## Finding the pressure at which TiNi2WSi4 (P2/m) reaches a chosen lattice parameter a

This part asks at which pressure the lattice parameter a of TiNi2WSi4 (P2/m) comes to 4.5286 Å, with a tolerance of 0.0080 Å. To answer this, calculations were run with PBE in the unnamed code. Only a fixed set of settings is available for the runs, namely 0, 2, 4 and 8 GPa.

At 8 GPa, the first calculation gives 4.4170 Å. Because pressure usually shortens the lattice parameters, and the value at this point is too low, it makes sense to move to 2 GPa. This run gave 4.5329 Å. Since this lies within the tolerance, no further runs are needed. Interpolation between the runs gives about 2.22 GPa as the setting for exactly 4.5286 Å.